Debye temperature of NaCl (rock salt) as a function of share of Cl replaced by Br

The aim of this series of runs is to find the share of Cl replaced by Br at which the Debye temperature of NaCl (rock salt) reaches 256 K, within 5 K. Each run is a PBEsol calculation in GPAW. Runs can be carried out at 0, 25, 50, 75 and 100 % and at no other settings.

Starting at 100 %, the value obtained is 215 K.

The search began at one end of the settings, where the result turned out too low. Only one direction was left open after that, and the following run, at 75 %, gave 232 K.

Drawing a straight line through the two most recent results puts the target at about 40 %. The closest setting that can be used is 50 %, which gives 254 K.

This meets the target of 256 K within the tolerance, and the search stopped after three runs in total.